### Searching films that contain zirconium for a wanted density of states near the Fermi level

The goal is a density of states near the Fermi level of 0.893 states/eV per atom, within 0.030 states/eV per atom. There are 11 films that contain zirconium to choose from, and each is calculated with PBEsol in VASP 6.6.1 only when needed. The table below lists the mean nearest-neighbour distance of every candidate, taken from earlier calculations.

| candidate | crystal structure | film | mean nearest-neighbour distance (Å) |
|---|---|---|---|
| ZrHfC2(001) | – | 9 Å, Hf at the surface | 2.27 |
| Zr2N(100) | rutile | 13.4 Å | 2.23 |
| ZrNi(010) | Cmcm | 14.8 Å | 2.61 |
| ZrVN2(10-10) | R-3m | 5.4 Å | 2.00 |
| Mg2Zr5Hf3(11-20) | – | 8 Å, Mg at the surface | 3.03 |
| ZrWC(11-20) | P3m1 | 7.8 Å | 2.11 |
| Lu2ZrB6(11-20) | – | 10 Å, Zr at the surface | 2.03 |
| ZrTi5N6(100) | C2/m | 12.8 Å | 2.08 |
| Zr3Hf2N5(010) | Immm | 4.5 Å | 2.20 |
| ZrHfIr6(111) | – | 9 Å, Zr at the surface | 2.72 |
| ZrTiN2(11-20) | P-6m2 | 6.1 Å | 2.04 |

Among films that contain zirconium, earlier results show that a larger mean nearest-neighbour distance mostly goes with a higher density of states near the Fermi level. We use this to choose the next candidate. We start with ZrVN2(10-10). Its density of states near the Fermi level comes out as 0.494 states/eV per atom. The result is too low, so the search moves to a larger mean nearest-neighbour distance. For ZrHfC2(001), with 2.27 Å, the value is 0.161 states/eV per atom. Contrary to the rule of thumb, the result for ZrHfC2(001) lies further from the target, which shows that mean nearest-neighbour distance is not all that matters. We carry on. With the value below the target, Mg2Zr5Hf3(11-20) is chosen for its larger mean nearest-neighbour distance of 3.03 Å. It yields 1.151 states/eV per atom. Taking a straight line through the last two points, the target falls at a mean nearest-neighbour distance of about 2.83 Å. Nearest among the rest is ZrHfIr6(111) at 2.72 Å, giving 1.103 states/eV per atom. The result is too high, so the search moves to a smaller mean nearest-neighbour distance. For ZrNi(010), with 2.61 Å, the value is 0.886 states/eV per atom. The search among the candidates therefore ends with this crystal, whose result lies within the tolerance.